The question is which of the 12 crystals that contain tellurium reaches a minimum direct gap of 1.371 eV within 0.040 eV. Each candidate gets its own calculation with PBE in SIESTA.

The candidates and their formation energies from earlier calculations are listed in the table.

```
candidate    structure  formation energy (eV/atom)
TlSbTe2           R-3m                       -0.24
Li5GaTeN2       P4/mmm                       -0.54
Li2YTe2F          Cmmm                       -1.70
Ga4Te3S           Cmmm                       -0.31
Zn2TeSe           P3m1                       -0.49
K2YTe2F           Cmmm                       -1.75
Zn6SnTe6Se          Cm                       -0.31
Na2YTe2F          Cmmm                       -1.72
Sb2Te2Se            Pm                       -0.18
Rb2YTe2F          Cmmm                       -1.69
ZnSnTeSe          P3m1                       -0.31
Mg2Cd2HgTe5       P3m1                       -0.53
```

Earlier results for crystals that contain tellurium show that a higher formation energy mostly goes with a smaller minimum direct gap. This guides the choice among the candidates. First comes ZnSnTeSe, with a minimum direct gap of 0.948 eV. The result lies below the target. Next is Li5GaTeN2, with a lower formation energy of -0.54 eV/atom. It gives 0.720 eV. Li5GaTeN2 moved the result the wrong way despite its formation energy. The formation energy does not decide everything. The search continues. To bring the value up, Rb2YTe2F is taken next, since its formation energy is lower (-1.69 eV/atom). The result is 1.236 eV. The value is too low. So the next pick is K2YTe2F, whose formation energy is lower, at -1.75 eV/atom. It gives 1.368 eV. This is the crystal sought. The search took four runs.